The aim is to find the thickness of a film with (11-20) faces that gives LuB2 (P6/mmm) a mean nearest-neighbour distance of 2.0346 Å, to within 0.0020 Å. Runs with PBEsol in GPAW settle the question. Runs are available only at the following settings: 6.4, 8, 9.6 and 11.3 Å.

At 6.4 Å, the starting point, the result is 1.9912 Å. Since the first value, taken at one end of the available settings, was too low, the remaining candidates all lie on a single side. Next comes 9.6 Å, and it gives 2.0256 Å.

Going the same way a bit further, the run at 11.3 Å gives 2.0333 Å. That is within the tolerance of the target, so the search ends after three runs in total.